Which of 13 crystals that contain hafnium reaches a band gap of 2.79 eV, within 0.20 eV? We compute candidates one by one using r2SCAN in GPAW 26.7.0.

The formation energies of the candidates come from earlier calculations and are listed below.

```
candidate	formation energy (eV/atom)
Hf8N5 (P-4m2)	-1.4818
Hf3AlN (Cmcm)	-1.0545
HfZnCu2Se4 (I-42m)	-0.7520
HfPt2Sn (Heusler)	-0.7919
Sr2HfPbO6 (C2/m)	-2.7823
BaSrZrHfO6 (P4/mmm)	-3.6003
Hf8C3N3 (Cm)	-1.3089
Hf2TiNbSi8 (Pmm2)	-0.5065
ZrHfGe2O8 (P422)	-2.7673
ZrHf3O8 (P-42m)	-3.7492
HfSi2SnO8 (Imm2)	-2.6528
Hf3Nb2MoN6 (P-3m1)	-1.3751
HfSiGe2Sn4O16 (Fmmm)	-2.1295
```

The choice follows a trend from earlier results: in crystals that contain hafnium, the formation energy and band gap mostly move in opposite directions, so a higher formation energy points to a smaller band gap. First candidate: Hf8N5. Its band gap comes out at 0.00 eV. That is too low, so we move to a crystal with a lower formation energy: Sr2HfPbO6, at -2.7823 eV/atom. It gives 2.82 eV. That matches 2.79 eV, and the search ends with this crystal after two runs.